The aim is to find, among 11 crystals of four elements, one with a density of states near the Fermi level of 0.269 states/eV per atom, within 0.010 states/eV per atom. Candidates are calculated one by one with PBE+rVV10L in VASP 6.6.1. Structures come from a prior relaxation with PBE+D3(BJ).

For guidance, the mean atomic mass of each candidate is given here.

| candidate | mean atomic mass (u) |
|---|---|
| NbWSe2S2 (Cm) | 83 |
| TaReSeS3 (P3m1) | 90 |
| VWSe2S2 (P3m1) | 76 |
| TaWSeS3 (P3m1) | 90 |
| TaMoSeS3 (P3m1) | 75 |
| TiMoTeSe3 (P3m1) | 85 |
| ScTaSb2Cl2 (P2/m) | 90 |
| TiSnSe2S2 (Pm) | 65 |
| ReMoTe2S2 (Cm) | 100 |
| TiWSnSe6 (Cm) | 92 |
| InCuCl2F2 (P4mm) | 48 |

In earlier results for crystals of four elements, those with a higher mean atomic mass mostly have a higher density of states near the Fermi level. The choice of candidate follows this trend.

1. The search starts with ReMoTe2S2, which gives 0.438 states/eV per atom.
2. The value exceeds the target, which points to a lower mean atomic mass. NbWSe2S2, with 83 u, gives 0.495 states/eV per atom.
3. Contrary to the rule, the result for NbWSe2S2 is further from the target. Other factors besides the mean atomic mass play a part, and the search proceeds. Since the result lies above the target, InCuCl2F2 comes next, with a lower mean atomic mass of 48 u. Its value is 0.225 states/eV per atom.
4. This is too low, so the next candidate has a higher mean atomic mass: TiSnSe2S2, at 65 u. It gives 0.264 states/eV per atom.

With this result, the crystal sought is found after four runs.